# Ti3Nb2N5 (R-3m): pressure needed for a chosen mean nearest-neighbour distance

Target: a mean nearest-neighbour distance of 2.1333 Å for Ti3Nb2N5 (R-3m), within 0.0010 Å, to be reached by adjusting the pressure. Runs use PBE in CP2K 2026.2. Runs are possible only at 0, 3, 6 and 12 GPa.

First run at 0 GPa gives 2.1413 Å. Current result too high, and pressure usually brings the atoms closer together, so the search moves to 6 GPa. Result: 2.1266 Å. By a straight line through the last two points, the target lies at about 3.3 GPa. The run at 3 GPa, the closest setting available, gives 2.1337 Å. The search ends with this run, as the result lies within the tolerance.

All runs above, in order of execution:

| pressure (GPa) | mean nearest-neighbour distance (Å) |
|---|---|
| 0 | 2.1413 |
| 6 | 2.1266 |
| 3 | 2.1337 |